At which pressure does the maximum zone-centre phonon frequency without LO shift of YInN2 (R-3m) reach 550.41 cm⁻¹, within 0.90 cm⁻¹? Calculations with PBEsol in VASP answer this. Each candidate setting must come from this list: 0, 1.5, 3 and 4.5 GPa.

At 0 GPa, the calculation returns 544.43 cm⁻¹. No setting lies past the first one, and that first run gives a value that is too low. The search therefore turns to the remaining side and tries 1.5 GPa, which produces 550.38 cm⁻¹. The value falls inside the tolerance around the target, which ends the search after two runs.